Selection among crystals of four elements by volume per atom

This search looks for a crystal with a volume per atom of 12.84 Å³, within 0.40 Å³, among 10 crystals of four elements. Each candidate is calculated separately with MACE-MPA-0 as implemented in MACE. Known values of the mean atomic mass are available for all candidates and are given in the following table.

```
candidate	mean atomic mass (u)
CuAu2Pd3Sn2 (Pmm2)	126.77
Al2InAsP2 (Cm)	50.94
Ga2InAsN2 (P3m1)	59.53
SrSc2TiO6 (R32)	32.14
Zr2InBiTe2 (P-4m2)	126.91
ZnFe2HgSb4 (P-3m1)	108.09
Zr2SiGeO8 (Cmm2)	34.26
Li2TaNbO6 (Fm-3m)	38.37
HfCoNiSi2 (Cccm)	70.46
ScZr3GaIn (P3m1)	83.86
```

Earlier results for crystals of four elements show that those with a higher mean atomic mass mostly have a larger volume per atom. This guides the choice of candidates.

The first candidate is Zr2InBiTe2, with a calculated volume per atom of 25.35 Å³.

As the result lies above the target, Li2TaNbO6 is chosen next for its lower mean atomic mass of 38.37 u. It yields 12.59 Å³.

This lies within the tolerance, which identifies this crystal as the one sought.